The question here is at which share of In replaced by Ga the lattice parameter a of InSbTe3 (single layer) reaches 4.22 Å, within 0.01 Å. Calculations with LDA in CP2K 2026.2 answer it. One thing to be aware of is that the setting cannot be varied freely. Runs are possible at 0, 33.3, 66.7 and 100 % and at no other values.

A first run at 100 % gives 4.08 Å. Starting at an extreme setting has a useful consequence here: the value was too low, so every remaining candidate lies on the same side. The next run used 66.7 % and returned 4.13 Å. A straight line through the last two runs reaches the target at about 7 %. The nearest setting available is 0 %, which gives 4.22 Å. That is within the tolerance, so the search stops here.